At which biaxial strain in the (0001) plane does the density of IrRu (WC type) reach 17.31 g/cm³? A deviation of 0.05 g/cm³ is allowed. The runs use PET-OMat-S in UPET 0.3.1. The settings at which a calculation may be performed are restricted to -3, -2, -1 and 0 %.

Start at 0 %. The result is 17.23 g/cm³. So far the result was too low. It is known that stretching a crystal usually lowers its density. That pointed to −1 % as the next setting. The run gave 17.46 g/cm³. No setting meets the target of 17.31 g/cm³. The target lies between the results for −1 % and 0 %. These two settings are neighbours. Neither result is within the tolerance. The closest is 0 %, at 17.23 g/cm³. A straight line between the two results reaches 17.31 g/cm³ at about −0.3 %.